For Mn3Co2Ni7 (Pmmm), find the pressure at which the lattice parameter b comes to 3.48 Å within 0.01 Å. Each run is a calculation with PBEsol in VASP. At settings other than 0, 4, 8 and 12 GPa, no runs are possible.

To begin, 8 GPa is tried, giving 3.46 Å. Known from physics: pressure usually shortens the lattice parameters. With the current value too low, the search moves to 0 GPa and obtains 3.50 Å. A straight line through the last two runs reaches the target at about 4.0 GPa. The nearest available setting is 4 GPa, which gives 3.48 Å. This is within the tolerance, so the search ends here.

Each run mentioned above appears in the following table, in the order it was made.

```
pressure (GPa)  b (Å)
8                3.46
0                3.50
4                3.48
```